**Crystals of space group P4/mmm screened for a wanted formation energy**

The aim was to find, among 12 crystals of space group P4/mmm, a crystal with a formation energy of -3.38 eV/atom within 0.10 eV/atom. Calculations used LDA in VASP, one candidate after another. The mean atomic mass of each candidate is known and given in the table.

\begin{tabular}{lr}
\hline
candidate & mean atomic mass (u) \\
\hline
TiTaW2Mo4 & 122.5 \\
ZrTa2Fe & 127.2 \\
Ba6SiGeO2 & 95.7 \\
Ba2TaAlO6 & 57.9 \\
La2AlBiO6 & 61.0 \\
RbNaPb2Br6 & 100.2 \\
K2TaBiS6 & 66.0 \\
LaLuAl2O6 & 46.4 \\
SrMnSO2 & 41.3 \\
TaVC2 & 64.0 \\
MgZnO2 & 30.4 \\
CuPbO2 & 75.7 \\
\hline
\end{tabular}

We guided the choice by a trend seen in earlier results for crystals of space group P4/mmm. Those with a higher mean atomic mass mostly show a higher formation energy.

The first candidate is LaLuAl2O6. Its formation energy is -3.70 eV/atom. The value is too low. The next candidate, La2AlBiO6, has a higher mean atomic mass of 61.0 u and gives -2.74 eV/atom. The linear estimate for the mean atomic mass is 51.3 u. Among those left, Ba2TaAlO6 is closest, at 57.9 u. Its value is -3.38 eV/atom. It is therefore the crystal we were looking for. The search took three runs.